### Searching crystals that contain germanium for a target bulk modulus

Using UPET 0.3.1 with PET-MAD-S 1.6, we calculate the bulk modulus of 11 crystals that contain germanium, one at a time, looking for a value of 63.11 GPa within 6.00 GPa. Earlier calculations give the volume per atom of each candidate, as listed in the table below.

```
candidate   structure  volume per atom (Å³)
SiGe4Sn          P3m1                24.393
Ti3SiGe2     P6_3/mmc                17.105
Ge2SnTe2Se       P3m1                28.278
VW3Si6Ge2          Cm                13.561
GeO2            Fd-3m                20.620
Li9Ge4       P6_3/mmc                15.552
Si3GeSnC3          Pm                15.259
Sc5GeTe4         I4/m                24.665
ZrGeO4         I4_1/a                10.465
ZrHfGeN           R3m                15.566
Si3Ge5          P-43m                21.757
```

For crystals that contain germanium, previous calculations suggest that as the volume per atom rises, the bulk modulus tends to fall. We choose the next candidate on that basis. For Si3GeSnC3, the first candidate, the calculated bulk modulus is 97.61 GPa. The value lies above the target, and the next choice is therefore Ti3SiGe2, with a larger volume per atom of 17.105 Å³. Its result is 111.99 GPa. The result for Ti3SiGe2 moved away from the target, against the rule of thumb, so the volume per atom is not all that matters. The search continues. Since the value is too high, we try Si3Ge5, whose volume per atom is larger at 21.757 Å³. The result is 75.23 GPa. A linear estimate from the last two results suggests a volume per atom of about 23.291 Å³. Among those left, SiGe4Sn is nearest, with 24.393 Å³. Its result is 61.02 GPa. This is the crystal we were looking for, so the search stops here.